The strain along [001] under uniaxial stress at which Ba3SrZr2O8 (Amm2) attains a given density

To determine the strain along [001] under uniaxial stress at which Ba3SrZr2O8 (Amm2) attains a density of 5.50 g/cm³, within 0.01 g/cm³, a series of PBE calculations was carried out in CP2K. Calculations are available only at -1.5, 0, +1.5 and +3 %, so the search is confined to these settings.

The search begins at 0 %, where the value is 5.58 g/cm³. It is known that stretching a crystal usually lowers its density. As the result so far was too high, the search continued with +1.5 %, yielding 5.54 g/cm³. According to a linear estimate from the last two runs, the target lies near +3.0 %. At +3 %, the nearest setting available, the calculation yields 5.49 g/cm³. This lies within the tolerance, and the search ended there.